# Matching a set density among crystals that contain nitrogen

Which of 11 crystals that contain nitrogen has a density of 5.49 g/cm³, within 0.10 g/cm³? The density is calculated with PBE in SIESTA 5.4.2, one candidate at a time.

Known mean atomic masses of the candidates:

| candidate | mean atomic mass (u) |
|---|---|
| Al2GaIn2N5 (C2) | 42.34 |
| AlGa3As2N2 (Fmm2) | 51.75 |
| Al5BN6 (P3m1) | 19.15 |
| Zr2VN3 (I4/mmm) | 45.90 |
| Nb3Al3N8 (P-6) | 33.69 |
| Mg2NbBiN4 (I-4m2) | 50.82 |
| TiMoN (P2_1/c) | 52.61 |
| YAl2Ga2InN6 (Cm) | 40.10 |
| HfTiNbWN4 (P2/m) | 69.89 |
| Al2In3Sb3N2 (Imm2) | 79.17 |
| YGaInN3 (I4mm) | 52.58 |

Earlier results show a pattern for crystals that contain nitrogen. Those with a higher mean atomic mass mostly also have a higher density, which guides the next pick.

First: Zr2VN3, with a density of 6.67 g/cm³. That is too high, so a crystal with a lower mean atomic mass is next: Nb3Al3N8, at 33.69 u. It gives 3.92 g/cm³. The last two results, on a straight line, call for a mean atomic mass near 40.66 u. YAl2Ga2InN6 comes closest with 40.10 u and gives 5.03 g/cm³. A linear estimate gives a mean atomic mass of about 42.76 u. The closest remaining candidate is Al2GaIn2N5, at 42.34 u, with 5.44 g/cm³. This is the crystal that was sought, and the search ends.